Here we search for one setting. What biaxial strain in the (0001) plane brings the mean nearest-neighbour distance of ZrHf4N5 (R-3m) to 2.2504 Å? We accept any result within 0.0006 Å. The runs use CP2K 2026.2 with PBE. Runs are possible at -1.5, -1, -0.5 and 0 %, and at no other setting.

We start at 0 %. The result is 2.2552 Å. So far the value is too high. Since stretching a crystal usually moves its atoms apart, the search moves to -0.5 %. That run gives 2.2508 Å. This is close enough to the target of 2.2504 Å. We stop here.